The task is to find which of 17 crystals of space group Pm that contain nitrogen has a minimum direct gap of 0.8 eV, to within 0.1 eV. The minimum direct gap is calculated for one candidate at a time with PBE in CP2K.

The following table gives the known mean atomic mass for every candidate.

| candidate | mean atomic mass (u) |
|---|---|
| Ga3AlN4 | 36.52 |
| Al3InN4 | 31.47 |
| AlIn2BN4 | 40.43 |
| Zn6WTeN8 | 50.99 |
| Sc3GaN4 | 32.58 |
| Al3Ga3In2N8 | 39.49 |
| Hf3Si3N8 | 52.27 |
| ZrSi4GeN8 | 27.73 |
| GeSn5N8 | 55.59 |
| HfSi2Ge3N8 | 40.33 |
| ScAlGa2N4 | 33.43 |
| Ga2InBN4 | 40.14 |
| Ga3InN4 | 47.50 |
| Ti3Si3N8 | 24.28 |
| Sc2AlGaN4 | 30.33 |
| ZrZnAl2N4 | 33.32 |
| Zr3Si3N8 | 33.57 |

For crystals of space group Pm that contain nitrogen, previous results indicate that the minimum direct gap is mostly smaller where the mean atomic mass is higher. The choice of the next candidate follows this trend.

Al3InN4 was calculated first and gives 2.0 eV. Being too high, this points towards a higher mean atomic mass. The candidate Ga3InN4, with a mean atomic mass of 47.50 u, gives 0.8 eV. That identifies the crystal sought. The search is complete after two runs.